For Rh (fcc), the biaxial strain in the plane normal to [001] was sought at which the calculated volume per atom equals 13.91 Å³ within 0.03 Å³. All runs used r2SCAN in the unnamed plane-wave code. Only the settings -2.52, -2.33, 0, +0.69, +1.14 and +2.53 % were accessible in the calculations.

At +2.53 %, the initial value is 14.11 Å³. The value obtained so far is too high. Since stretching a crystal usually gives it more volume, the next run uses 0 %, which gives 13.72 Å³. Next, +1.14 % is chosen as the available setting nearest to +1.23 %, where a straight line through the last two results meets the target. It gives 13.89 Å³. Thus +1.14 % is the setting sought, with 13.89 Å³, reached in three runs.